Our task is to locate the biaxial strain in the (0001) plane that brings the band gap of Al2GaInN4 (P3m1) to 1.202 eV, within 0.004 eV, by means of PBE calculations in VASP. Runs may be carried out at -2, -1, 0, +1 and +2 %, and at no other settings.

The first run, at 0 %, gives 1.162 eV. The value falls short of the target, but one run does not tell us which way to proceed. We therefore try +1 %, which gives 1.195 eV. Since the last step moved toward the target without reaching it, we continue to +2 %, where the result is 1.214 eV. The search ends without a suitable setting. The results for +1 % and +2 %, which are adjacent settings, lie on either side of 1.202 eV, yet neither is within the tolerance. Of the two, +1 % comes closest, giving 1.195 eV. Interpolating linearly between them, one would reach the target at about +1.4 %.